**Searching crystals of space group P2_1/c for a wanted volume per atom**

The task is to find, among 9 crystals of space group P2_1/c, a crystal whose volume per atom is 21.4 Å³ within 0.3 Å³. The calculations use PBEsol in GPAW. They are done one candidate at a time. The candidates and their known mean atomic mass:

\begin{tabular}{lr}
\hline
candidate & mean atomic mass (u) \\
\hline
PbS2O5 & 44 \\
Sn2SeS & 87 \\
MnIrS4 & 63 \\
PbTe2O5 & 68 \\
TaNbO4 & 56 \\
PdPtAs4 & 100 \\
PtSeS & 102 \\
Pb2O3 & 92 \\
PbSe2O5 & 56 \\
\hline
\end{tabular}

We know something from earlier results. In crystals of space group P2_1/c, the volume per atom is mostly larger when the mean atomic mass is higher. The search uses this. The search begins with PbTe2O5, which gives 17.5 Å³. Below the target, so we move to a higher mean atomic mass. Pb2O3 (92 u) yields 15.4 Å³. This goes against the rule of thumb: Pb2O3 lies further from the target. The mean atomic mass alone does not decide the outcome. We go on. We are below the target. We pick a crystal with a higher mean atomic mass. That is PtSeS, with 102 u, and it gives 21.3 Å³. That crystal meets the target of 21.4 Å³. The search ends after three runs.